**Finding the biaxial strain in the (0001) plane that gives Sn3N4 (P6_3/m) the wanted density**

This search concerns Sn3N4 (P6_3/m). We want the biaxial strain in the (0001) plane at which its density is 5.860 g/cm³, within 0.010 g/cm³. All runs use PBE in VASP. You can run the calculation at -3, -2, -1 and 0 %, but at no other setting.

Run 1 is at 0 %. We get 5.696 g/cm³. The current value is too low. Because stretching a crystal usually lowers its density, the next setting is −2 %. This run gives 5.865 g/cm³. The result is within the tolerance. The search is done.